Picking a crystal by its electron mean free path at 300 K from crystals that contain silicon

Here we have 11 crystals that contain silicon, and we look for one with an electron mean free path at 300 K of 11.4 nm, within 0.4 nm. The electron mean free path at 300 K is calculated for one candidate at a time with r2SCAN in the unnamed plane-wave code.

Here is the Fermi velocity for each candidate, as found in earlier calculations:

```json
[
  {"candidate": "NbSi2", "structure": "I4/mmm", "mean Fermi velocity (×10⁵ m/s)": 7.329},
  {"candidate": "ZrVSi2", "structure": "P4/mmm", "mean Fermi velocity (×10⁵ m/s)": 3.181},
  {"candidate": "SrCdSi", "structure": "P-6m2", "mean Fermi velocity (×10⁵ m/s)": 4.341},
  {"candidate": "NiPdSi2", "structure": "Pmm2", "mean Fermi velocity (×10⁵ m/s)": 6.522},
  {"candidate": "Nb2SiC", "structure": "P-6m2", "mean Fermi velocity (×10⁵ m/s)": 3.115},
  {"candidate": "SrAlSi", "structure": "P-6m2", "mean Fermi velocity (×10⁵ m/s)": 6.009},
  {"candidate": "Nb2Si", "structure": "CdI2 type", "mean Fermi velocity (×10⁵ m/s)": 5.625},
  {"candidate": "La2AlSi", "structure": "Amm2", "mean Fermi velocity (×10⁵ m/s)": 2.653},
  {"candidate": "CaSi2", "structure": "CdI2 type", "mean Fermi velocity (×10⁵ m/s)": 6.553},
  {"candidate": "Ni2SiGe", "structure": "Pmm2", "mean Fermi velocity (×10⁵ m/s)": 6.120},
  {"candidate": "NiIrSi2", "structure": "Pmm2", "mean Fermi velocity (×10⁵ m/s)": 5.636}
]
```

Earlier results tell us something useful about crystals that contain silicon: when the Fermi velocity is higher, the electron mean free path at 300 K is mostly longer as well. This guides which candidate we pick.

We begin with SrAlSi, and the result is 3.8 nm. We are below the target, which points to a higher Fermi velocity. The next candidate is NbSi2, with a Fermi velocity of 7.329 ×10⁵ m/s, and it gives 11.5 nm. That is the crystal we wanted. The search ends here.